### Locating the share of Ge replaced by Sn at which SiGe3O8 (C2) reached the desired band gap

For SiGe3O8 (C2), the aim was to find the share of Ge replaced by Sn at which the band gap came to 3.00 eV, to within 0.10 eV. This was done by calculations with PBE, using GPAW 26.7.0 with local orbitals. Relaxation of the crystal structures had been carried out earlier, with r2SCAN. Only the settings 0, 33.3, 66.7 and 100 % were open to calculation.

At 66.7 %, the first calculation yielded 2.72 eV.

As the result lay below the target and the direction was not yet known, a second run was made at 33.3 %. This gave 2.98 eV.

This result met the target of 3.00 eV within the tolerance, which ended the search after two runs.